The question is at which share of Se replaced by S the formation energy of Fe2Se3 (R-3c) reaches -0.3299 eV/atom, within 0.0100 eV/atom. Calculations with PBEsol in VASP 6.6.1 answer it. Calculations are available only at 0, 33.3, 50, 83.3 and 100 %, so the answer must be chosen from these settings.

Starting at 100 % gives -0.5785 eV/atom. The opening run, at the outermost setting, returned a value that is too low. The remaining candidates all lie on one side of it, so 83.3 % follows, with a result of -0.5297 eV/atom. A straight line through the last two runs reaches the target near 15 %. The nearest available setting, 0 %, gives -0.3361 eV/atom. The target of -0.3299 eV/atom is thereby reached within the tolerance, after three runs in total.